This search goes through 12 crystals that contain nitrogen, calculating one density at a time with optB88-vdW in SIESTA, until one comes within 0.20 g/cm³ of 5.02 g/cm³. Before the search begins, the mean atomic mass is known for every candidate. The table lists these values.

| candidate | structure | mean atomic mass (u) |
|---|---|---|
| AlIn4N5 | R3m | 55.6 |
| Zn2InPN4 | I-4 | 41.6 |
| ScInN2 | R-3m | 46.9 |
| Zr3CN | R3c | 59.9 |
| NaNbN2 | R-3m | 36.0 |
| BN | P-6m2 | 12.4 |
| ScV2BrN2 | P-6m2 | 42.5 |
| GaInN2 | R-3m | 53.1 |
| In2SbN | P3m1 | 91.4 |
| NaH2N | P4_2/ncm | 9.8 |
| Ga3AlN4 | Cm | 36.5 |
| ZrPt2GeN4 | Cm | 76.3 |

Among crystals that contain nitrogen, earlier results suggest that the density is mostly higher when the mean atomic mass is higher. The search makes use of this trend. For AlIn4N5, the first candidate, the calculated density is 6.06 g/cm³. Too high. The next choice is ScV2BrN2, with a lower mean atomic mass of 42.5 u, and it yields 5.33 g/cm³. Drawing a straight line through the previous two points, the target should be near a mean atomic mass of 36.9 u. The nearest remaining candidate is Ga3AlN4, at 36.5 u, which gives 5.24 g/cm³. The linear estimate from the last two results is a mean atomic mass of about 21.8 u. The closest remaining candidate is BN, with 12.4 u, and it yields 2.34 g/cm³. From a linear estimate, a mean atomic mass of about 34.7 u should hit the target. Of the remaining crystals, NaNbN2 is closest at 36.0 u, and its result is 4.94 g/cm³. That is close enough to 5.02 g/cm³, and the search among the crystals is complete.